## Search over biaxial strain in the (10-10) plane for a wanted minimum direct gap of InAlN2 (P3m1)

Here the biaxial strain in the (10-10) plane is varied until the calculated minimum direct gap of InAlN2 (P3m1) lies within 0.020 eV of 0.686 eV. All runs use PBEsol in GPAW 26.7.0. Calculations are limited to a fixed set of settings, namely -2, -1, 0, +1 and +2 %.

At 0 %, the starting point, the result is 0.932 eV. This is too high, and a single run does not show which way the setting should move, so a second run follows at -2 %. It gives 0.992 eV. Since the last change moved the value away from the target, the setting is taken to the other side, to +1 %. The result there is 0.803 eV. The linear estimate from the last two runs is about +2.9 %. Taking the nearest available setting, +2 %, the calculation gives 0.674 eV. The result is within the tolerance, so the workflow accepts it and stops the search.